## The biaxial strain in the (0001) plane at which SrAl2Si2 (P-3m1) reaches the target volume per atom

The aim is to find the biaxial strain in the (0001) plane at which SrAl2Si2 (P-3m1) has a volume per atom of 22.353 Å³, to within 0.100 Å³. Each run uses PBE in VASP 6.6.1. Calculations are available only at -3, -1.5, 0, +1.5 and +3 %.

Run one is made at 0 % and gives 22.791 Å³. It is established that stretching a crystal usually gives it more volume. With the value so far too high, the search continues at -3 %. The result is 21.783 Å³. A linear estimate from the last two results puts the target near -1.3 %. The closest setting available, -1.5 %, gives 22.295 Å³. This meets the tolerance. The search is complete.